**A target maximum zone-centre phonon frequency without LO shift among crystals of space group C2/m**

Among 11 crystals of space group C2/m, the search looks for one with a maximum zone-centre phonon frequency without LO shift of 144.49 cm⁻¹, within 30.00 cm⁻¹. Each candidate is calculated separately with SevenNet-l3i5 in SevenNet 0.13.0. The following table lists the mean nearest-neighbour distance for each candidate, taken from earlier calculations.

| candidate | mean nearest-neighbour distance (Å) |
|---|---|
| TaPb2SbS6 | 2.57 |
| TiV3O8 | 1.93 |
| LaScAu2O4 | 2.10 |
| CoRu5Sn6 | 2.67 |
| Nb8Ag2O21 | 2.00 |
| LuY5Ta2O14 | 2.10 |
| TiAlBi2O6 | 1.99 |
| Cd4PbSe5 | 2.88 |
| LaInCu2O4 | 1.95 |
| TaPb2AsS6 | 2.56 |
| TaPb2BiS6 | 2.57 |

In crystals of space group C2/m, the maximum zone-centre phonon frequency without LO shift is mostly lower when the mean nearest-neighbour distance is larger, as earlier results show. The search uses this trend to pick candidates.

The first candidate is TaPb2SbS6, with a maximum zone-centre phonon frequency without LO shift of 377.56 cm⁻¹. Too high. The next candidate, Cd4PbSe5, has a larger mean nearest-neighbour distance of 2.88 Å and gives 152.00 cm⁻¹. That is within the tolerance, which ends the search with this crystal.